# Change in volume per atom of ZnSiPbS4 (R3m) as a function of pressure

The aim of this series of runs is to find the pressure at which the change in volume per atom of ZnSiPbS4 (R3m) reaches −5.898 %, within 0.600 %. Each run is a PBE+D3(BJ) calculation in VASP. Because runs are possible only at 1.5, 3, 4.5 and 6 GPa, any setting outside this list lies beyond what the data set can address.

The initial run is made at 4.5 GPa and gives −10.295 %. This is too low, and a single run does not show which way to move, so a second run is made at 3 GPa, which gives −7.727 %. From a straight line through the previous two points, the target should lie at about 1.9 GPa. The run at 1.5 GPa, the closest setting available, returns −4.505 %. Although the target of −5.898 % lies between the results of 1.5 GPa and 3 GPa, which are neighbours among the available settings, neither result is within the tolerance, so no setting was found. Of the two, 1.5 GPa is closer, at −4.505 %, and a straight line through both results reaches the target near 2.1 GPa.